### Finding a crystal with a chosen elastic constant C12 among crystals of space group P-4m2

The target is an elastic constant C12 of 61 GPa, within 3 GPa, among 15 crystals of space group P-4m2. Calculations with PBE in the unnamed code were done for one candidate at a time.

Earlier calculations give the volume per atom for every candidate, as shown in the following table.

| candidate | volume per atom (Å³) |
|---|---|
| MgZn2CdTe4 | 32.36 |
| TiAl2GaSb4 | 30.61 |
| In6BiSb5 | 37.11 |
| Si3Sn | 23.89 |
| Sc2Ni3Ru3C2 | 12.60 |
| Ga6BiSb5 | 30.56 |
| AlGa3P4 | 20.88 |
| Al2GaInSb4 | 31.58 |
| In2SbP | 31.21 |
| ZnCdO2 | 14.43 |
| TaSiC2 | 12.50 |
| Al6BiSb5 | 30.64 |
| MgZnO2 | 12.25 |
| InBAsP | 19.38 |
| CdHgS2 | 26.44 |

Earlier results for crystals of space group P-4m2 show that those with a larger volume per atom mostly have a lower elastic constant C12, and this was used to guide the choice of candidates.

I began with AlGa3P4, which gives 26 GPa.

The value is below the target, so the next candidate has a smaller volume per atom. This is MgZnO2 (12.25 Å³), which gives 59 GPa.

This is within the tolerance, so this crystal is the one that was being looked for.